Task: find the share of Zn replaced by Mg at which the band gap of ZnO (wurtzite) reached 2.5 eV, within 0.1 eV. Calculations were run with HSE06@PBE in GPAW 26.7.0. Before these runs, the structures had been relaxed using PBE. The runs were limited to 0, 16.7, 50, 83.3 and 100 %. No other settings were possible.

A first calculation at 100 % gave 5.0 eV.

The first run had used a setting at one end of the range, and its result was too high. Only settings on one side were left, so 50 % came next. It gave 3.7 eV.

From a straight line through the last two points, the target lay at about 4 %. At 0 %, the nearest available setting, the result was 2.5 eV.

The result lay within the tolerance, so the search stopped there.